Among 10 crystals that contain strontium, the aim is one with a Young's modulus of 183 GPa, within 6 GPa. Candidates are calculated one after another with MACE-MPA-0 in MACE 0.3.16.

Below is the mean nearest-neighbour distance of each candidate, taken from earlier calculations.

```
candidate           mean nearest-neighbour distance (Å)
Sr3Ti2RuO9 (P-3m1)                                2.137
Sr2HgBi2 (Ibam)                                   3.165
Sr2LaTaAs4 (C2/m)                                 2.837
SrZrAl2O6 (P-3m1)                                 1.934
Sr2TiRuO6 (Fm-3m)                                 2.139
Sr2HfTiO6 (C2/m)                                  2.110
SrRuSO2 (P4/mmm)                                  2.275
SrMgTe2 (P4/mmm)                                  3.208
SrAl2PbO6 (P4/mmm)                                2.071
SrSn2PbO6 (Amm2)                                  2.174
```

The choice of candidates rests on earlier results for crystals that contain strontium: those with a larger mean nearest-neighbour distance mostly have a lower Young's modulus.

First candidate: Sr2HfTiO6, giving 199 GPa.

Too high. I moved to a larger mean nearest-neighbour distance with SrRuSO2 (2.275 Å), which gives 64 GPa.

A linear estimate through the last two results puts the mean nearest-neighbour distance at about 2.130 Å. The nearest remaining crystal, Sr3Ti2RuO9 at 2.137 Å, gives 210 GPa.

A straight line through the last two results puts the target at a mean nearest-neighbour distance of about 2.163 Å. Of those left, SrSn2PbO6 comes nearest (2.174 Å), and it gives 183 GPa.

This is the crystal in question. The search is finished after four runs.